**Worked exercise: finding the biaxial strain in the (001) plane that gives GaInSb2 (P-4m2) a chosen volume per atom**

We want the biaxial strain in the (001) plane at which GaInSb2 (P-4m2) has a volume per atom of 30.994 Å³. A deviation of up to 0.060 Å³ is acceptable. The calculations use LDA in CP2K. Runs are possible only at the settings -2, -1, 0, +1 and +2 %.

At 0 %, the calculation gives 30.717 Å³.
The value so far is too low. We know that stretching a crystal usually gives it more volume. This tells us which side to search. The next setting is +1 %, and it gives 31.020 Å³.
The tolerance is met. The search took two runs.
A finer estimate by interpolation puts exactly 30.994 Å³ at about +0.91 %.